Of 11 crystals with the fcc structure, one was sought with a Young's modulus of 58 GPa, within 10 GPa. The Young's modulus was calculated candidate by candidate, using PBE+rVV10L in VASP.

Known from previous calculations, the mean nearest-neighbour distance of the candidates was as follows.

| candidate | mean nearest-neighbour distance (Å) |
|---|---|
| Pd | 2.77 |
| Co | 2.48 |
| Ni | 2.48 |
| Au | 2.92 |
| Fe | 2.45 |
| Cu | 2.56 |
| Pt | 2.80 |
| Ru | 2.69 |
| Sn | 3.39 |
| Rh | 2.70 |
| Ag | 2.91 |

Among crystals with the fcc structure, a larger mean nearest-neighbour distance had mostly gone with a lower Young's modulus in earlier results. The search was steered by this.

1. The search began with Cu. Result: 143 GPa.
2. The last result was above the target. Next was Rh, chosen for its larger mean nearest-neighbour distance of 2.70 Å, and it gave 404 GPa.
3. The run on Rh did not follow the rule of thumb and took the result away from the target. Other factors besides the mean nearest-neighbour distance were at work. The search went on. To bring the value down toward the target, a larger mean nearest-neighbour distance was tried: Sn, at 3.39 Å, which gave 17 GPa.
4. Below target, so the search went to Au, whose mean nearest-neighbour distance of 2.92 Å is smaller. Result: 60 GPa.

The value fell within the tolerance, so the search ended with this crystal.